The target is a volume per atom of 12.94 Å³ ± 0.01 Å³ for Fe3NiPdPt (Amm2). The required strain along [100] under uniaxial stress is found from SevenNet-0 runs in SevenNet. The accessible settings are restricted to -1.6, -0.8, 0, +0.8 and +1.6 %.

The first run, at 0 %, gives 13.10 Å³. The value is too high. Since stretching a crystal usually gives it more volume, the next setting is −1.6 %, which gives 12.95 Å³. This is within tolerance, and the search ends.